Adjusting pressure to reach a chosen mean nearest-neighbour distance in Cd2Ag4GeSnS8 (Pm)

The question is at which pressure the mean nearest-neighbour distance of Cd2Ag4GeSnS8 (Pm) comes to 2.3743 Å, within 0.0020 Å. The runs use PBEsol in VASP 6.6.1. Calculations can be done at 0, 1.5, 3 and 4.5 GPa and at no other setting.

Start at 4.5 GPa. The run gives 2.3465 Å. Result so far: too low. From physics, pressure usually brings the atoms closer together. The search therefore continues with 1.5 GPa, which gives 2.3736 Å. The result is close enough to the target. No further run is needed.